We sought the crystal among 10 crystals of two elements whose elastic constant C44 is 23.01 GPa, within 3.00 GPa. The elastic constant C44 was calculated for one candidate at a time with TPSS in VASP 6.6.1.

For each candidate, the mean nearest-neighbour distance has been calculated previously. The values are collected below.

```
candidate	structure	mean nearest-neighbour distance (Å)
MgO	rock salt	2.1148
WO3	ReO3 type	1.9153
KI	rock salt	3.6174
AlSb	wurtzite	2.6853
WS3	ReO3 type	2.3391
BaCl2	fluorite	3.1838
NaCl	rock salt	2.8414
BaI2	fluorite	3.6068
AlAs	zinc blende	2.4714
AlAs	wurtzite	2.4692
```

Earlier results for crystals of two elements show that those with a larger mean nearest-neighbour distance mostly have a lower elastic constant C44. This trend guides the choice of candidates.

1. The first calculation, for BaI2, gave 5.13 GPa.
2. To raise the result, the next candidate needed a smaller mean nearest-neighbour distance. BaCl2, with 3.1838 Å, gave 10.22 GPa.
3. Drawing a straight line through the last two results gives a mean nearest-neighbour distance of about 2.1209 Å for the target. We chose MgO, at 2.1148 Å, and obtained 145.39 GPa.
4. With the result above the target, we turned to AlSb, whose mean nearest-neighbour distance of 2.6853 Å is larger. It yielded 23.68 GPa.

It is therefore the crystal that was looked for. The search required four runs.